## Choosing the biaxial strain in the (0001) plane for a wanted volume per atom of Co3PtRh (R3m)

Question: at which biaxial strain in the (0001) plane does the volume per atom of Co3PtRh (R3m) reach 12.409 Å³, within 0.020 Å³? Calculations with PBEsol in VASP answer it. The only available settings are -0.8, 0, +0.8 and +1.6 %.

First run at 0 %: 12.262 Å³.

The value so far is too low. Since stretching a crystal usually gives it more volume, the next run uses +1.6 %, which gives 12.535 Å³.

From the last two runs, a straight line points to about +0.86 %. Running at the nearest setting, +0.8 %, gives 12.399 Å³.

The target, 12.409 Å³, is reached within tolerance, so the search ends here after three runs.